Calculations with LDA in FLEUR MaX-R8.1 are used to determine the biaxial strain in the (100) plane at which the minimum direct gap of BiSbS3 (C2) equals 1.410 eV, within 0.010 eV. All structures were relaxed with PBE before these calculations. Calculations are available only at the following settings: 0, +1.2, +2.4 and +3.6 %.

The search starts at 0 %, with a result of 1.488 eV. The first run used the extreme setting at one end of the available range, and its value was already too high. Only settings on one side of it could therefore bring the value down, and the next run used +2.4 %, which gave 1.389 eV.

Since the results at 0 % and +2.4 % bracket the target, a run is made at +1.2 %, which lies between them. It gives 1.444 eV. The target of 1.410 eV falls between the results for +1.2 % and +2.4 %, which are neighbouring settings. Both results miss it by more than the tolerance. The nearest is +2.4 %, which gives 1.389 eV. On a straight line between the two, the target corresponds to roughly +1.9 %.